Among 14 crystals that contain chlorine, we looked for a crystal whose minimum direct gap came to 2.906 eV, to within 0.100 eV, running LDA in FLEUR MaX-R8.1 for one candidate at a time. Before any of this, the crystal structures had been relaxed with rev-vdW-DF2.

We already had the mean atomic mass for each candidate, as the table below shows.

| candidate | structure | mean atomic mass (u) |
|---|---|---|
| AgBiSCl2 | Cmcm | 84.0 |
| Ge2NCl | Pmn2_1 | 48.7 |
| SnPbCl4 | P2/m | 78.0 |
| PbCl2 | Cmce | 92.7 |
| PbCl2 | P6_3mc | 92.7 |
| Tl2ICl | Amm2 | 142.8 |
| SnCl2 | Pnma | 63.2 |
| LiCl | I4/mmm | 21.2 |
| ZnCl2 | R-3m | 45.4 |
| AgBiTeCl2 | Cmcm | 103.1 |
| BiTeCl | P6_3mc | 124.0 |
| BiSeCl | P6_3mc | 107.8 |
| CdGe2Cl6 | P-3m1 | 52.3 |
| Ca3SnCl8 | P3m1 | 43.5 |

Among crystals that contain chlorine, earlier results showed a higher mean atomic mass mostly going with a smaller minimum direct gap, and that guided which candidate we picked.

1. The search began with LiCl, at 5.539 eV.
2. Since the result was above the target, we moved to a higher mean atomic mass and took PbCl2 (Cmce) (92.7 u), which gave 2.868 eV.

So this crystal was the one, and the search ended.